The Fermi velocity of crystals of space group R3m that contain copper: a targeted search

Among 12 crystals of space group R3m that contain copper, a crystal is sought whose Fermi velocity equals 3.15 ×10⁵ m/s to within 0.09 ×10⁵ m/s. Candidates are calculated one after the other with PBEsol in VASP. The volume per atom of each candidate is known from earlier calculations and is listed below.

| candidate | volume per atom (Å³) |
|---|---|
| TiNi2Cu | 11.88 |
| InCuO2 | 13.50 |
| AlCuIN | 17.93 |
| CuRuTeSe | 18.04 |
| CuBiTe2 | 31.50 |
| CuBiSe2 | 25.89 |
| AlCuBrN | 16.40 |
| ZnCuTeS | 21.48 |
| TiAl2Cu | 14.86 |
| CuBiS2 | 22.45 |
| CuGeAsTe | 24.24 |
| ZnCuO2 | 11.46 |

The choice is guided by earlier results for crystals of space group R3m that contain copper, in which those with a larger volume per atom mostly also have a higher Fermi velocity.

Starting with ZnCuO2, the calculation gives a Fermi velocity of 2.38 ×10⁵ m/s. This is too low, so a crystal with a larger volume per atom is taken next: TiAl2Cu, whose volume per atom is 14.86 Å³. It gives 3.15 ×10⁵ m/s. This crystal is therefore the one sought, and the search ends.